Selecting from crystals that contain oxygen by volume per atom

We seek, among 16 crystals that contain oxygen, one with a volume per atom of 9.5 Å³ (tolerance 0.2 Å³). Candidates are calculated one by one with SevenNet-0 in SevenNet.

Each candidate's mean atomic mass is already available and is listed here.

| candidate | structure | mean atomic mass (u) |
|---|---|---|
| Na3NbO8 | I-42m | 24 |
| La4PClO4 | C2/m | 69 |
| VSn3O8 | Immm | 45 |
| WPbO4 | I4_1/a | 76 |
| HfSn3O8 | P-4m2 | 55 |
| MgBeO2 | P3m1 | 16 |
| TiGe2SnO6 | Fm-3m | 41 |
| Hf2TiO6 | P-3m1 | 56 |
| Mg3Zn3Cd2O8 | Cm | 39 |
| Ca2AsH3O6 | P-62m | 21 |
| Ba2SrTi3O9 | Cm | 43 |
| CaTiO3 | I4/mcm | 27 |
| AlGaO3 | R3 | 29 |
| YInO3 | R3c | 50 |
| HfCdO3 | Cm | 68 |
| NaLiSc2O4 | C2/m | 23 |

Among crystals that contain oxygen, a higher mean atomic mass has mostly gone with a larger volume per atom in earlier results, and we use this to choose.

The first candidate is HfCdO3. Its volume per atom comes out at 12.9 Å³.

Since the value exceeds the target, we choose a lower mean atomic mass: VSn3O8 (45 u), which gives 12.0 Å³.

The value is too high. Moving to a lower mean atomic mass, CaTiO3 (27 u) gives 11.5 Å³.

Above target, so the next candidate has a lower mean atomic mass. This is MgBeO2, at 16 u, giving 9.6 Å³.

That matches the target within the tolerance, and the search is complete after four runs.